The mean nearest-neighbour distance of 16 crystals that contain aluminium is calculated one by one with revPBE in SIESTA 5.4.2 until one comes to 2.648 Å within 0.040 Å.

Known values of mean atomic mass for all candidates:

| candidate | structure | mean atomic mass (u) |
|---|---|---|
| Al2GaInO6 | Cm | 33 |
| Al2Ga2SnO8 | C2/m | 34 |
| LiAl3 | P6_3/mmc | 22 |
| AlSb | wurtzite | 74 |
| AlBi3N4 | P-43m | 89 |
| Al2Au | antifluorite | 84 |
| AlCo | CsCl type | 43 |
| YAlN2 | P3m1 | 36 |
| ScAlGaInO6 | Cm | 35 |
| Y2AlSi2Sn | C2/m | 63 |
| TiAlCoPt | Pmmm | 82 |
| AlGaO3 | Cm | 29 |
| AlInO3 | cubic perovskite | 38 |
| AlGaIn2O6 | R3 | 42 |
| AlGa3Sb4 | P-43m | 90 |
| InAlN2 | P3m1 | 42 |

Within crystals that contain aluminium, earlier data link a higher mean atomic mass with a larger mean nearest-neighbour distance in most cases. This guides the choice, and the rule is not applied beyond crystals that contain aluminium. A first calculation for Al2GaInO6 yields 1.882 Å. This is too low, so a crystal with a higher mean atomic mass is next: TiAlCoPt, with 82 u. It gives 2.647 Å. With this result the crystal meets the target of 2.648 Å, after two runs in all.